Here the biaxial strain in the (0001) plane is varied until the strain normal to the plane of NbMoS4 (P-3m1) comes to 0.386 %, allowing 0.050 % either way. Each run is an r2SCAN+D3(BJ) calculation in VASP. Of all the settings one might want, only -1.6, -0.8, +0.8 and +1.6 % can actually be computed.

I started at −1.6 %, which gives 0.501 %. Here it helps to recall that a crystal that is stretched in a plane usually gets thinner across it. The value is currently too high, so the next run uses −0.8 % and gives 0.246 %. Between the neighbouring settings −1.6 % and −0.8 % the result passes through 0.386 %, but neither run lands within tolerance, so no setting qualifies. The nearest is −1.6 %, giving 0.501 %. A linear estimate between the two places the target near −1.24 %.